Question: at which thickness of a film with (001) faces does the minimum direct gap of CaC2 (I4/mmm) reach 1.493 eV, within 0.020 eV? We answer it with calculations using LDA in PySCF 2.15.1. The crystal structures were relaxed beforehand with r2SCAN, a different method from the one used here. The available settings are 6.3, 9.5, 12.7 and 15.8 Å. There are no runs at any other setting.

Starting point: 15.8 Å, which gives 1.293 eV.
Too low at an extreme setting means the search can only move one way. The next run uses 12.7 Å and returns 1.440 eV.
That moved toward the target without reaching it. The next run, further on at 9.5 Å, gives 1.495 eV.
That is close enough to 1.493 eV, within the tolerance, so the search ends after three runs.